# Minimum optical phonon frequency of crystals that contain tellurium: locating a target value

Search among 10 crystals that contain tellurium for a minimum optical phonon frequency of 35 cm⁻¹, within 3 cm⁻¹. Each candidate is calculated separately with r2SCAN, using the unnamed plane-wave code. For each candidate, the bulk modulus is already available from previous calculations:

| candidate | structure | bulk modulus (GPa) |
|---|---|---|
| MgHgTeSe | P3m1 | 42.48 |
| RuTe2 | Pa-3 | 119.82 |
| ScTe | NiAs type | 67.22 |
| Zn2HgTe3 | P6_3mc | 45.43 |
| ZnHg2Te3 | Imm2 | 42.83 |
| Mg3TeS2 | P3m1 | 49.48 |
| LiBiTe2 | R-3m | 31.94 |
| ZrSnTe | P4/nmm | 88.10 |
| Cu2GeTe3 | Imm2 | 55.40 |
| CdHgTeSe | P3m1 | 44.23 |

Earlier results for crystals that contain tellurium show that those with a higher bulk modulus mostly have a higher minimum optical phonon frequency. This guides the choice of the next candidate.

1. The search begins with Mg3TeS2, which gives 49 cm⁻¹.
2. The value is above the target. The next candidate, MgHgTeSe, has a lower bulk modulus of 42.48 GPa and yields 33 cm⁻¹.

The tolerance is met, and the search ends with this crystal.